**Searching films with (001) faces for a target ionisation energy**

Which of 8 films with (001) faces has an ionisation energy of 4.708 eV, to within 0.100 eV? Calculations with LDA in GPAW 26.7.0, one candidate at a time, answer this. Earlier calculations give the following band gaps for the candidates.

| candidate | crystal structure | film | band gap (eV) |
|---|---|---|---|
| SiO2(001) | P4_32_12 | 5.2 Å | 3.38 |
| Mg2SO(001) | – | 8 Å, S at the surface | 0.40 |
| Al2O3(001) | C2/m | 21.7 Å | 3.04 |
| SrCa2S3(001) | – | 9 Å, Ca at the surface | 2.32 |
| RbAgF2(001) | – | 11 Å, Ag at the surface | 1.63 |
| Si5S2O8(001) | – | 9 Å, S at the surface | 2.76 |
| PbS(001) | – | 15 Å, Pb at the surface | 0.54 |
| MgSiO3(001) | Pnma | 9.5 Å | 3.60 |

Among films with (001) faces, a larger band gap has mostly gone with a higher ionisation energy in earlier results. We use this to choose the next candidate.

For RbAgF2(001), the first candidate, the calculated ionisation energy is 6.761 eV.

This is above the target, so we move to a crystal with a smaller band gap, namely Mg2SO(001) (0.40 eV), which gives 4.678 eV.

That matches the target of 4.708 eV, and the search stops after two runs.